**Setting the mean nearest-neighbour distance of Si4Ge5Sn (Imm2) by adjusting the shear strain between [100] and [001]**

For Si4Ge5Sn (Imm2), I determine with r2SCAN calculations in VASP 6.6.1 the shear strain between [100] and [001] at which the mean nearest-neighbour distance comes to 2.423 Å within 0.001 Å. I could only run calculations at 0, +2.25, +4.5 and +6.75 %, so the answer is restricted to these settings.

I begin at 0 %, where I find 2.431 Å. My first result, obtained at one limit of the settings, exceeded the target. With only one direction left to explore, I ran +4.5 % next and obtained 2.415 Å. The last two runs, joined by a straight line, put the target at roughly +2.2 %. At +2.25 %, the nearest available setting, I find 2.423 Å. This matches the target of 2.423 Å within the tolerance, so I stopped the search after three runs.

The following table collects these runs in the order I made them.

```
strain (%)  mean nearest-neighbour distance (Å)
0                                         2.431
4.5                                       2.415
2.25                                      2.423
```